We want to find the biaxial strain in the (001) plane at which SrSe (rock salt) attains an in-plane stress of 2.408 GPa, to within 0.300 GPa. This is done with a series of calculations using PET-OMat-S in UPET 0.3.1. For this question we are restricted to runs at -3, -1.5, +1.5 and +3 %.

A first calculation at −3 % returns −3.722 GPa. The result up to this point is too low. It is known that more stretching needs more tensile stress, so the setting has to be shifted accordingly, and with +1.5 % the calculation gives 1.355 GPa. From the last two points, a straight line hits the target at about +2.4 %. Running at +3 %, as close as the settings allow, yields 2.512 GPa. Since this is within the tolerance, no further runs are needed, and the search ends after three runs.